This section determines which biaxial strain in the (001) plane brings the density of NiPd2PtGe4 (Pm) to 9.97 g/cm³ within 0.02 g/cm³, using PBE in the unnamed code. Calculations are available only at -4.5, -3, -1.5 and 0 %.

Beginning at 0 %, the calculation returns 9.84 g/cm³. So far the value is too low. It is known that stretching a crystal usually lowers its density. The next run accordingly used -1.5 % and obtained 9.97 g/cm³. The value falls within the tolerance, which ends the search after two runs.